**Target surface energy within films with (10-10) faces that contain tin**

We want a crystal with a surface energy of 0.771 J/m², within 0.040 J/m², from a list of 9 films with (10-10) faces that contain tin. Method: PBEsol, program: Quantum ESPRESSO 7.5, one candidate per run. Below is the mean nearest-neighbour distance per candidate, as found in earlier calculations.

```json
[
  {"candidate": "Ni6Cu2AuSn3(10-10)", "crystal structure": "P-3m1", "film": "3.6 Å", "mean nearest-neighbour distance (Å)": 2.417},
  {"candidate": "Sn3Se2S(10-10)", "crystal structure": "P-3m1", "film": "7.2 Å", "mean nearest-neighbour distance (Å)": 2.714},
  {"candidate": "CdNiSn2(10-10)", "crystal structure": "P-3m1", "film": "7.3 Å", "mean nearest-neighbour distance (Å)": 2.571},
  {"candidate": "Sn3N4(10-10)", "crystal structure": "P6_3/m", "film": "7.6 Å", "mean nearest-neighbour distance (Å)": 2.015},
  {"candidate": "KSnAs(10-10)", "crystal structure": "P6_3mc", "film": "3.6 Å", "mean nearest-neighbour distance (Å)": 2.784},
  {"candidate": "CoCu3Sn4(10-10)", "crystal structure": "P-3m1", "film": "7.0 Å", "mean nearest-neighbour distance (Å)": 2.535},
  {"candidate": "CoCuSn2(10-10)", "crystal structure": "P-3m1", "film": "3.4 Å", "mean nearest-neighbour distance (Å)": 2.496},
  {"candidate": "LiAuSn2(10-10)", "crystal structure": "P-3m1", "film": "15.0 Å", "mean nearest-neighbour distance (Å)": 2.677},
  {"candidate": "CuAuSn2(10-10)", "crystal structure": "P-3m1", "film": "14.7 Å", "mean nearest-neighbour distance (Å)": 2.640}
]
```

Earlier work on films with (10-10) faces that contain tin suggests a rule of thumb: where the mean nearest-neighbour distance is larger, the surface energy is mostly lower. We follow it here.

1. First candidate: CoCu3Sn4(10-10), with a surface energy of 1.139 J/m².
2. Since the value exceeds the target, the next candidate is Sn3Se2S(10-10), whose mean nearest-neighbour distance is larger at 2.714 Å. Its result is 0.324 J/m².
3. A straight line through the last two results puts the target at a mean nearest-neighbour distance of about 2.616 Å. Of those left, CuAuSn2(10-10) (2.640 Å) is closest, and it gives 0.833 J/m².
4. The linear estimate points to a mean nearest-neighbour distance of about 2.649 Å. Closest among the rest is LiAuSn2(10-10), with 2.677 Å. Result: 0.755 J/m².

This is the crystal we were looking for, found after four runs.